You wanted to know what pressure brings the mean nearest-neighbour distance of FeAsCl (Pmn2_1) to 2.245 Å, give or take 0.002 Å. I ran PBEsol calculations in VASP to find out. The calculations can only be run at 0, 2.5, 5 and 7.5 GPa.

Starting at 0 GPa, I obtained 2.250 Å.

So far the value had come out too high. As pressure usually brings the atoms closer together, the sensible next step was 2.5 GPa, and that run gave 2.238 Å. So the search ends without a match. The target, 2.245 Å, falls between the results for the neighbouring settings 0 GPa and 2.5 GPa, and neither is within the tolerance. The closest result is 2.250 Å, for 0 GPa. On a straight line between the two, the target would be met at about 1.0 GPa.